Finding the pressure that gives ZrTiS4 (P-3m1) a target lattice parameter c

At which pressure does the lattice parameter c of ZrTiS4 (P-3m1) reach 11.160 Å, within 0.020 Å? I answer this with optB88-vdW calculations in SIESTA 5.4.2. I can give results for 0, 0.5, 1, 1.5 and 2 GPa only, since these are the settings at which runs are possible.

At 0 GPa, the first result is 11.491 Å. So far the result is too high, and pressure usually shortens the lattice parameters. I therefore tried 0.5 GPa next and got 11.395 Å. From a straight line through the last two points, the target should lie at about 1.72 GPa. The closest setting I can use is 1.5 GPa, and it gives 11.225 Å. A linear estimate from the last two runs puts the target near 1.88 GPa, so I run at 2 GPa, the closest available setting. It gives 11.152 Å. This falls within the tolerance, so I ended the search.